We seek the biaxial strain in the (0001) plane at which the volume per atom of TaS2 (R3m) equals 18.89 Å³ to within 0.07 Å³. The calculations use r2SCAN+D3(BJ) as implemented in the unnamed code. Runs are limited to -2, -1, 0, +1 and +2 %, and no intermediate settings are available.

At 0 %, the starting point, the result is 19.42 Å³. So far the value is too high. It is known that stretching a crystal usually gives it more volume. The search therefore moves to −2 %, which gives 18.73 Å³. The target lies between the results at −2 % and 0 %, so the next run is at −1 %, between them. It gives 19.07 Å³. The target of 18.89 Å³ falls between the results obtained for −2 % and −1 %, two adjacent settings, and both miss it by more than the tolerance. The search therefore ends with −2 % as the closest setting, at 18.73 Å³. A straight line through the two results reaches the target near −1.5 %.